The question here is which of 9 crystals with the cubic perovskite structure has a Young's modulus of 136.6 GPa, within 5.0 GPa. We calculate the Young's modulus one candidate at a time, with PET-OMat-S in UPET.

For reference, the candidates and their volumes per atom from earlier calculations are:

| candidate | volume per atom (Å³) |
|---|---|
| RbPbBr3 | 42.81 |
| CsBiO3 | 17.28 |
| RuPbO3 | 12.71 |
| KCdF3 | 17.85 |
| BaCrO3 | 12.63 |
| KSnF3 | 21.13 |
| BaZrO3 | 15.19 |
| CsCaF3 | 19.24 |
| LaTlO3 | 15.93 |

For crystals with the cubic perovskite structure, earlier calculations suggest that as volume per atom rises, Young's modulus tends to fall. The choice of the next candidate follows this trend.

The first candidate is CsCaF3, and its Young's modulus comes out at 68.1 GPa.

Below target. Going to a smaller volume per atom, we calculate BaCrO3 (12.63 Å³) and get 166.1 GPa.

Drawing a straight line through the two latest results, we expect the target near a volume per atom of 14.62 Å³. The closest remaining candidate is BaZrO3 (15.19 Å³), which gives 227.6 GPa.

The result for BaZrO3 moved away from the target, against the rule of thumb, so volume per atom is clearly not the only thing that matters. We need to come down, so we try CsBiO3, whose volume per atom of 17.28 Å³ is larger. The calculation gives 141.2 GPa.

This crystal meets the target within the tolerance. The search took four runs in total.